Calculations with the unnamed plane-wave code, using r2SCAN+D4, are performed candidate by candidate in order to find which of 16 crystals of two elements has a band gap of 2.622 eV, within 0.300 eV. For each candidate the volume per atom has been computed before, and the results are set out here.

```
candidate,volume per atom (Å³)
MgF2 (rutile),10.78
ZnS (P6_3mc),19.35
CaF2 (rutile),15.75
SiC (P6_3mc),10.26
GaSb (wurtzite),28.43
CaF2 (P6_3/mmc),11.91
CdS (zinc blende),25.10
GaAs (wurtzite),22.46
GaP (wurtzite),20.01
CF4 (C2/c),12.56
CaF2 (fluorite),13.33
CaF2 (Pnma),12.19
InBi (zinc blende),38.11
SiC (zinc blende),10.27
SiO2 (rutile),7.74
CaF2 (Pnnm),15.74
```

Earlier results for crystals of two elements show that those with a larger volume per atom mostly have a smaller band gap, and this guides the choice of candidate.

The calculation for GaAs, the first candidate, yields 1.065 eV. This is too low, so a crystal with a smaller volume per atom is taken next: ZnS, whose volume per atom is 19.35 Å³. It gives 2.780 eV. This crystal therefore meets the requirement, and the search is complete.